Which of 11 crystals that contain aluminium has a band gap of 0.89 eV, within 0.10 eV? The band gap is calculated for one candidate at a time with LDA in FLEUR. The crystal structures had been relaxed beforehand with PBEsol.

For all candidates, the mean atomic mass is known beforehand:

| candidate | structure | mean atomic mass (u) |
|---|---|---|
| Ti2MnAl2FePd2 | P-4m2 | 59.17 |
| Al2InAs3 | Imm2 | 65.59 |
| Al5GaAsPN4 | P3 | 30.55 |
| Ba2NbAlO6 | Fm-3m | 49.05 |
| AlInB2Sb4 | Cm | 81.31 |
| Al3InO6 | R3 | 29.18 |
| AlFeCo2 | Heusler | 50.17 |
| AlSbPN | P3m1 | 48.43 |
| AlInO3 | P6_3/mmc | 37.96 |
| Al3Ni2 | P-3m1 | 39.67 |
| Al2GaInN4 | Pm | 36.82 |

In earlier results for crystals that contain aluminium, the band gap is mostly smaller when the mean atomic mass is higher. This is used to choose the next candidate.

Starting with AlInO3 gives a band gap of 2.26 eV. Since the value is above the target, a candidate with a higher mean atomic mass follows: Ba2NbAlO6, at 49.05 u. Result: 3.06 eV. With Ba2NbAlO6, the result went the wrong way, so the mean atomic mass is not all that counts. The search goes on from here. Since the value is above the target, a candidate with a higher mean atomic mass follows: Al2InAs3, at 65.59 u. Result: 0.89 eV. The target value 0.89 eV is met by this crystal, and the search stops.